Finding the share of S replaced by Te that gives Sn2SeS (single layer) a chosen lattice parameter a

For Sn2SeS (single layer), we search for the share of S replaced by Te that brings the lattice parameter a to 4.315 Å, accepting any result within 0.010 Å. All runs use LDA in VASP. Runs are available at 0, 25, 50, 75 and 100 % and at no other settings.

We begin at 50 % and obtain 4.236 Å.
The result is lower than wanted. Which way to move is not yet known from one run, so the next calculation is at 100 %. It gives 4.322 Å.
With this result inside the tolerance, we stop after two runs.